The aim here is a mean nearest-neighbour distance of 2.6995 Å for HgZnTe2 (P-4m2), accurate to 0.0008 Å, and the setting to vary is the biaxial strain in the (001) plane. All runs use Stillinger-Weber in LAMMPS. It is worth stating the constraint explicitly: the only settings available for runs are 0, +0.5, +1 and +1.5 %.

The first calculation is done at +1 %. It gives 2.6977 Å. The value so far is too low. Since stretching a crystal usually moves its atoms apart, the next setting should lie on the side this indicates, and so we take +1.5 %, which gives 2.7019 Å. No available setting meets the tolerance. The target of 2.6995 Å lies between the results for the neighbouring settings +1 % and +1.5 %, yet both miss it by too much. The nearest is +1 %, with 2.6977 Å, and linear interpolation places the target at roughly +1.21 %.